# Finding the strain along [100] under uniaxial stress that gives ZrHfO4 (Cmmm) a chosen band gap

We want the strain along [100] under uniaxial stress that brings the band gap of ZrHfO4 (Cmmm) to 3.45 eV, to within 0.01 eV. Calculations with PBEsol in VASP 6.6.1 are used to find it. Calculations are available only at the following settings: 0, +1, +2 and +3 %.

A first run at 0 % yields 3.61 eV. With the first result too high and the first setting already at the edge of the range, there is only one direction left to search. Running +2 % next gives 3.50 eV. A straight line through the last two runs reaches the target at about +2.9 %. The nearest setting available is +3 %, which gives 3.45 eV. With that, the target is reached within the tolerance and the workflow stops.